**Matching a target band gap across crystals of space group P1**

This page follows a search among 11 crystals of space group P1 for a band gap of 1.276 eV, within 0.090 eV. Each candidate gets its own AM05 calculation in SIESTA. A relaxation with PBEsol provides the crystal structures for these calculations.

For each candidate we already know the mean atomic mass, as listed below.

```
candidate      mean atomic mass (u)
Ti3GeN4O2                      30.4
PdPt3Si2Ge2                   111.6
In4Se5S                        88.6
Ta3NbN4O4                      63.0
In2Se2S                        83.9
Al2Ga3InAs2N4                  48.7
HfTa2Nb2C5                     78.6
TiGe3N4O2                      35.4
MgHf2CdFe4Re4                 121.8
Sc2GeTe2Se2                    82.2
TaNb3N4O4                      48.3
```

Earlier results for crystals of space group P1 show that those with a higher mean atomic mass mostly have a smaller band gap. We use this to guide the choice. For MgHf2CdFe4Re4, the first candidate, we get 0.000 eV. The result is too low. Next comes Sc2GeTe2Se2, whose mean atomic mass is lower at 82.2 u, and it yields 0.000 eV. The value falls short, and TaNb3N4O4 (mean atomic mass 48.3 u, which is lower) comes next, giving 1.573 eV. A straight line through the last two results puts the target at a mean atomic mass of about 54.7 u. Of the crystals left, Al2Ga3InAs2N4 comes nearest, with 48.7 u. It gives 1.319 eV. The search therefore ends with this crystal as the one we are looking for.